Target: a mean nearest-neighbour distance of 2.152 Å (within 0.001 Å) for CaSn2PbO6 (Amm2). The pressure is varied and each setting is calculated with SevenNet-l3i5 in SevenNet. Calculations are available only at 0, 2, 4 and 8 GPa.

The search begins at 0 GPa with a result of 2.165 Å.

The last result is too high. As pressure usually brings the atoms closer together, the next candidate is 2 GPa, whose run gives 2.158 Å.

A straight line through the last two runs reaches the target at about 3.7 GPa. The nearest available setting, 4 GPa, gives 2.151 Å.

With this run the target of 2.152 Å is reached within the tolerance, after three runs in all.